The following runs, performed with PET-OMat-S in UPET 0.3.1, seek the pressure that brings the lattice parameter c of CoNiW4 (R-3m) to 17.75 Å, with a tolerance of 0.01 Å. Calculations are available only at the following settings: 0, 3, 6 and 9 GPa.

The first run, at 0 GPa, gives 17.94 Å. So far the result is too high. It is known that pressure usually shortens the lattice parameters. The search therefore moves to 6 GPa, which yields 17.75 Å. The deviation from the target is within the tolerance, and the search stops here.